Finding the pressure that gives Cd3BiAs2N (P-6m2) the wanted change in volume per atom

The aim is to find the pressure at which Cd3BiAs2N (P-6m2) reaches a change in volume per atom of -7.98 %, to within 0.30 %. We use r2SCAN calculations, run in VASP 6.6.1. The workflow supports runs at 1.5, 3, 4.5 and 6 GPa and at no other settings.

At 4.5 GPa, the first run gives -6.42 %. We are above the target but do not yet know which way to go, so we also run at 6 GPa. That gives -8.12 %. This is close enough to the target of -7.98 %, and the search ends after two runs. For reference, interpolation between the runs gives about 5.88 GPa for exactly -7.98 %.